The question for Mg2AlAgSe4 (I-42m) is at which biaxial strain in the (001) plane its band gap reaches 3.299 eV, within 0.007 eV. I am answering it with HISS calculations in the unnamed plane-wave code. I can only run calculations at the following settings: 0, +0.8, +1.6 and +2.4 %.

At 0 % I get 3.350 eV. Since the first value, taken at one end of the available settings, was too high, the remaining candidates all lie on a single side. Next comes +1.6 %, and it gives 3.254 eV. On a linear estimate through the last two runs, the target lies at about +0.85 %. I used +0.8 %, the nearest available, and obtained 3.301 eV. This meets the target within the tolerance, so I concluded the search after three runs.